## Among crystals of space group Fm-3m that contain chlorine: which crystal has the band gap we need

We have 11 crystals of space group Fm-3m that contain chlorine to choose from. We want one with a band gap of 1.608 eV, give or take 0.070 eV. Each candidate is calculated in turn with rev-vdW-DF2 in CP2K.

We already know the volume per atom of each candidate from earlier calculations:

```json
[
  {"candidate": "Cs2AlCuCl6", "volume per atom (Å³)": 24.9},
  {"candidate": "Cs2YCuCl6", "volume per atom (Å³)": 28.1},
  {"candidate": "K2PbClF6", "volume per atom (Å³)": 21.6},
  {"candidate": "K2CuBiCl6", "volume per atom (Å³)": 28.1},
  {"candidate": "Cs2CuBiCl6", "volume per atom (Å³)": 29.3},
  {"candidate": "K2CuAsCl6", "volume per atom (Å³)": 24.8},
  {"candidate": "Rb2PtCl6", "volume per atom (Å³)": 27.0},
  {"candidate": "Cs2PtCl6", "volume per atom (Å³)": 29.8},
  {"candidate": "K2CuSbCl6", "volume per atom (Å³)": 27.2},
  {"candidate": "K2PtCl6", "volume per atom (Å³)": 25.6},
  {"candidate": "Cs2InCuCl6", "volume per atom (Å³)": 27.0}
]
```

We can lean on earlier results for crystals of space group Fm-3m that contain chlorine. In those, crystals with a larger volume per atom mostly had a larger band gap. The choice follows this trend.

Our first calculation is for K2PbClF6. It gives 0.000 eV.

Too low. The next candidate should have a larger volume per atom. We choose Rb2PtCl6, whose volume per atom is 27.0 Å³, and get 1.604 eV.

This is the crystal we were looking for.